Sought is the crystal among 12 crystals that contain antimony with a transverse speed of sound of 5.23 km/s, within 0.10 km/s. The transverse speed of sound is calculated one candidate at a time with GFN1-xTB in tblite. The mean atomic mass, already known for each candidate, is listed below.

| candidate | structure | mean atomic mass (u) |
|---|---|---|
| Al5SbP4 | Imm2 | 38 |
| Al2Ga2SbAs2P | P2 | 62 |
| Ga5SbAs4 | Imm2 | 77 |
| AlGa3SbP3 | Pmm2 | 56 |
| B5SbAs2P2 | I-4m2 | 39 |
| Ga3InSbN3 | Pmm2 | 61 |
| B5SbAsP3 | R3m | 34 |
| In6SbAs3P2 | Cm | 91 |
| Ga8Sb2As3P3 | Pm | 70 |
| Ga6SbAs2P3 | P3m1 | 65 |
| Al4SbAsP2 | I-4 | 46 |
| AlGa3SbAs3 | Cm | 73 |

For crystals that contain antimony, earlier calculations indicate that the transverse speed of sound is mostly lower where the mean atomic mass is higher. Candidates are selected with this in mind.

Ga6SbAs2P3 is calculated first, giving 2.53 km/s. Since the value is too low, B5SbAsP3 is calculated next for its lower mean atomic mass of 34 u. The result is 5.23 km/s. With two runs made in total, this crystal is identified as the one sought.